## Finding the share of Al replaced by In that gives AlN (zinc blende) a chosen lattice parameter a

Using PBEsol in VASP, we look for the share of Al replaced by In at which AlN (zinc blende) has a lattice parameter a of 5.0035 Å, give or take 0.0300 Å. Only the settings 0, 25, 50, 75 and 100 % can be used for runs.

A first run at 0 % yields 4.3776 Å.

The first run used the setting at one end of the available range, and its result was too low. That leaves only the settings on one side, so the workflow moves on to 25 %, which gives 4.5252 Å.

That step helped but did not reach the target. A run further on, at 75 %, gives 4.8285 Å.

The result moved toward the target without reaching it, so the next run goes further, to 100 %, and gives 4.9889 Å.

Since this is close enough to 5.0035 Å, within the tolerance, no further runs are needed. The search took four runs in total.